# InF3 (R-3c): solving for the pressure that yields a given band gap

At what pressure does InF3 (R-3c) reach a band gap of 4.08 eV, to within 0.01 eV? To find out, we run AM05 calculations in SIESTA 5.4.2 at several settings. The set of settings that can be run is fixed to 0, 5, 10 and 15 GPa.

To begin, we calculate at 0 GPa. The result is 3.84 eV.

With the first run at the end of the range already too low, every remaining candidate lies on one side. The workflow picks 5 GPa and obtains 3.93 eV.

Drawing a straight line through the last two points puts the target near 13.3 GPa. We run at 15 GPa, the closest setting we can use, and get 4.08 eV.

Since the value is within the tolerance, the workflow stops at this point.